**Search over strain along [111] under uniaxial stress for the target mean nearest-neighbour distance of AlAs (zinc blende)**

The task is to determine the strain along [111] under uniaxial stress that brings the mean nearest-neighbour distance of AlAs (zinc blende) to 2.470 Å within 0.002 Å. All runs use PBE in GPAW. The accessible settings are limited to -1.5, -0.75, 0, +0.75 and +1.5 %.

The search starts at 0 %, which gives 2.484 Å. The current value is too high. Since stretching a crystal usually moves its atoms apart, the next run uses -0.75 %. It gives 2.474 Å. The step was too small. Going further, to -1.5 %, gives 2.464 Å. The results for the adjacent settings -1.5 % and -0.75 % enclose 2.470 Å, yet each lies outside the tolerance. The closest result belongs to -0.75 % and amounts to 2.474 Å. Joining the two results by a straight line gives an estimate of about -1.05 % for the target.